This search covers 11 crystals that contain arsenic. The target is a shear modulus of 47.32 GPa, within 1.00 GPa. We run PET-OMat-S in UPET 0.3.1 for one candidate at a time.

Earlier calculations give the volume per atom of each candidate. The table lists them.

```
candidate            volume per atom (Å³)
AlGa2AsN2 (Pm)                     15.631
KMnAs (P4/nmm)                     23.957
Cd2BiAsSe6 (P31m)                  27.131
Al2Ga3In3As8 (Pm)                  25.806
AlIn4Sb2As3 (Cm)                   30.835
Al3Ga4InSb4As4 (Pm)                27.540
SrLiAs (P-6m2)                     24.451
GaIn4Sb2As3 (R3m)                  31.059
Al8As5P3 (Amm2)                    22.490
GaIn6SbAs6 (R3m)                   29.713
Fe6As2P (P-6)                      12.047
```

Earlier results for crystals that contain arsenic show a pattern. Those with a larger volume per atom mostly have a lower shear modulus. This guides our choice. The first candidate is GaIn6SbAs6. The calculation gives 25.92 GPa. This falls short. We try Al8As5P3, with a smaller volume per atom of 22.490 Å³. It gives 41.73 GPa. The value is below the target. So the next crystal should have a smaller volume per atom. AlGa2AsN2 has 15.631 Å³, and it gives 47.30 GPa. This matches the target of 47.32 GPa. The search ends here.